Here's the question: at which strain along [001] under uniaxial stress does the uniaxial stress of Ni6SiGe (P4/mmm) reach 3.662 GPa, to within 0.400 GPa? We answer it with PET-OMat-S calculations in UPET 0.3.1. The runs available to us cover -2, -1, +1 and +2 %, and nothing in between.

First we try -2 %, which gives -3.655 GPa. With the value too low, and given that more stretching needs more tensile stress, the next setting to try is +1 %. It gives 1.929 GPa. From a linear estimate based on the last two runs, the target should be near +1.9 %, so the next run is at +2 %, the nearest available, giving 3.849 GPa. That is within the tolerance, so we stop.